Finding the pressure at which LiTa2AgO6 (Cmmm) reaches a target band gap

Here the pressure is varied until the band gap of LiTa2AgO6 (Cmmm) comes to 1.650 eV, allowing 0.008 eV either way. Each run is a PBE calculation in Quantum ESPRESSO 7.5. Runs can be set up at 0, 2, 4 and 6 GPa, but not at any setting other than these.

A first run at 0 GPa comes out at 1.712 eV. The first run used a setting at one end of the range, and its value came out too high. That leaves only the settings on one side, so the next run uses 2 GPa. It gives 1.655 eV. That falls within the tolerance around the target, which ends the search.